**Which crystal to pick among crystals that contain arsenic for a target effective electron mass**

Using r2SCAN in VASP 6.6.1, the effective electron mass was calculated for one candidate at a time, to find which of 9 crystals that contain arsenic reaches 0.130 mₑ, within 0.010 mₑ. For reference, here is the band gap of every candidate, taken from previous calculations.

<table>
<tr><th>candidate</th><th>band gap (eV)</th></tr>
<tr><td>AlGa3SbAs3 (R3m)</td><td>0.66</td></tr>
<tr><td>ZnGeAs2 (I-42d)</td><td>0.58</td></tr>
<tr><td>Sr6BiAsN2 (Fm-3m)</td><td>0.68</td></tr>
<tr><td>Al2InB3SbAs5 (Cm)</td><td>0.56</td></tr>
<tr><td>Sr3AlAs3 (Cmce)</td><td>1.31</td></tr>
<tr><td>KSiAsO (R3m)</td><td>0.82</td></tr>
<tr><td>Al8In2Sb4AsP5 (Cm)</td><td>0.79</td></tr>
<tr><td>GaInAs2 (Amm2)</td><td>0.32</td></tr>
<tr><td>GaAlAs2 (Pmc2_1)</td><td>1.39</td></tr>
</table>

Among crystals that contain arsenic, a larger band gap has mostly gone with a larger effective electron mass in earlier results, and the search uses this.

1. First in line is GaAlAs2. Its effective electron mass is 0.256 mₑ.
2. Too high, so we looked for a smaller band gap. The choice is Sr3AlAs3, whose band gap is 1.31 eV, and the result is 0.550 mₑ.
3. Here Sr3AlAs3 moved the result away from the target, against expectation from the rule of thumb. The band gap alone does not settle it, and we go on. Since the value is too high, the next candidate should have a smaller band gap. That is Al2InB3SbAs5, at 0.56 eV, and it yields 0.127 mₑ.

This crystal is the one we were looking for, so the search stops here.